## Searching among crystals with the half-Heusler structure for a crystal with a chosen elastic constant C44

Among 10 crystals with the half-Heusler structure, one with an elastic constant C44 of 60.6 GPa within 1.0 GPa is sought. The calculations use PBEsol in GPAW 26.7.0, one candidate at a time.

Listed here is formation energy for the candidates, as found in earlier calculations.

| candidate | formation energy (eV/atom) |
|---|---|
| NaAlGe | −0.03 |
| KAlSi | 0.35 |
| ZrPtGe | −1.03 |
| MgAgSn | −0.21 |
| MgCuSn | −0.21 |
| NbFeBi | −0.04 |
| MgAuSn | −0.49 |
| LiAlSn | −0.19 |
| ScCuSn | −0.61 |
| MgZnSn | −0.12 |

For crystals with the half-Heusler structure, earlier results indicate that elastic constant C44 mostly falls where formation energy is higher. The search uses this to pick candidates.

Starting with NaAlGe, the calculation gives 28.7 GPa. The value lies below the target. A candidate with a lower formation energy is needed. MgAuSn, at −0.49 eV/atom, gives 35.0 GPa. Since the result is too low, ZrPtGe is chosen next for its lower formation energy of −1.03 eV/atom, and it gives 79.2 GPa. Since the result is above the target, ScCuSn is chosen next for its higher formation energy of −0.61 eV/atom. Its result is 60.2 GPa. This crystal is the one that was looked for, and the search ends here.